**Share of Ti replaced by Hf needed to reach a target heat capacity at 300 K in TiB2 (P6/mmm)**

At which share of Ti replaced by Hf does the heat capacity at 300 K of TiB2 (P6/mmm) reach 15.36 J/(K·mol of atoms), within 0.10 J/(K·mol of atoms)? This is answered here by calculations with PBEsol in VASP 6.6.1. For this question, results exist at 0, 33.3, 66.7 and 100 % only.

Run one is made at 100 %. It gives 16.10 J/(K·mol of atoms). The search began at one boundary of the settings, where the value proved too high. Moving to the only side left, it tries 33.3 % and finds 15.12 J/(K·mol of atoms). Since the target falls between the values at 33.3 % and 100 %, we try 66.7 %, which lies between them, and obtain 15.71 J/(K·mol of atoms). Here the target falls in a gap. The results for the neighbouring settings 33.3 % and 66.7 % lie on either side of 15.36 J/(K·mol of atoms), and neither is within the tolerance. The nearest is 33.3 %, which gives 15.12 J/(K·mol of atoms). A linear estimate between the two places the target at roughly 47 %.